The lattice parameter b of CuAg2Sn (Pmm2) depends on the pressure. We seek the setting that gives 5.8868 Å, within 0.0100 Å, using calculations with PBE in SIESTA 5.4.2. The search is restricted to the settings at which runs can be performed, namely 0, 5, 10, 15 and 20 GPa.

At 15 GPa, the initial run gives 5.7501 Å. We know from physics that pressure usually shortens the lattice parameters. With the present value too low, the appropriate next setting is 5 GPa, and the calculation there gives 5.8882 Å. This agrees with the target within the tolerance, and the search concludes.